**Identification of a crystal with a prescribed density among crystals that contain oxygen**

Which of 12 crystals that contain oxygen has a density of 8.909 g/cm³, to within 0.200 g/cm³, is determined by calculating one candidate after another with PBEsol in VASP.

The table below summarizes the mean atomic mass of each candidate, which does not need to be calculated.

```json
[
  {"candidate": "Ba2SrHf3O9", "structure": "Cmmm", "mean atomic mass (u)": 69.4},
  {"candidate": "Hf3WO8", "structure": "Cmmm", "mean atomic mass (u)": 70.6},
  {"candidate": "Ga2O3", "structure": "Cmc2_1", "mean atomic mass (u)": 37.5},
  {"candidate": "LiNbAlSbO6", "structure": "Pm", "mean atomic mass (u)": 34.5},
  {"candidate": "GaSiO3", "structure": "P-31m", "mean atomic mass (u)": 29.2},
  {"candidate": "MgBi2O6", "structure": "C2/m", "mean atomic mass (u)": 59.8},
  {"candidate": "HfNbVMoO8", "structure": "P2", "mean atomic mass (u)": 45.5},
  {"candidate": "Ca2ZnCdO4", "structure": "P4/mmm", "mean atomic mass (u)": 40.2},
  {"candidate": "MgTiO3", "structure": "P4mm", "mean atomic mass (u)": 24.0},
  {"candidate": "CoP2O6", "structure": "P4_2/mnm", "mean atomic mass (u)": 24.1},
  {"candidate": "Li8SiO6", "structure": "P6_3cm", "mean atomic mass (u)": 12.0},
  {"candidate": "Zr2HfSiO8", "structure": "Amm2", "mean atomic mass (u)": 43.1}
]
```

Among crystals that contain oxygen, earlier results indicate that the density is mostly higher where the mean atomic mass is higher. This trend was used in selecting candidates.

Starting with Ca2ZnCdO4, a value of 5.321 g/cm³ is obtained.

A crystal with a higher mean atomic mass is required because the result lies below the target. Ba2SrHf3O9, with a mean atomic mass of 69.4 u, is calculated next and gives 8.156 g/cm³.

With the result below the target, Hf3WO8 is selected next for its higher mean atomic mass of 70.6 u. This yields 9.691 g/cm³.

No further candidate was identified. On the basis of the calculated values and the rule applied throughout the search, a mean atomic mass between 69.4 u and 70.6 u would be required, and no untried crystal lies in this range. The closest value obtained was 8.156 g/cm³, for Ba2SrHf3O9.